## Finding the biaxial strain in the (001) plane that gives MnAl2Co (P4/mmm) a chosen strain normal to the plane

The task is to find the biaxial strain in the (001) plane at which MnAl2Co (P4/mmm) has a strain normal to the plane of -2.2 %, within 0.3 %, using PW91 in VASP. Calculations are available only at -2.4, -1.2, +1.2 and +2.4 %.

The first run, at -2.4 %, gives 3.6 %. The value so far is too high. Since a crystal that is stretched in a plane usually gets thinner across it, the next setting is +1.2 %, which gives -1.1 %. The last two runs, joined by a straight line, point to about +2.0 %. At +2.4 %, the nearest available setting, the value is -2.0 %. The result is within the tolerance, and no further run is needed.

The table below lists all runs in the order in which they were made.

| strain (%) | normal strain (%) |
|---|---|
| -2.4 | 3.6 |
| 1.2 | -1.1 |
| 2.4 | -2.0 |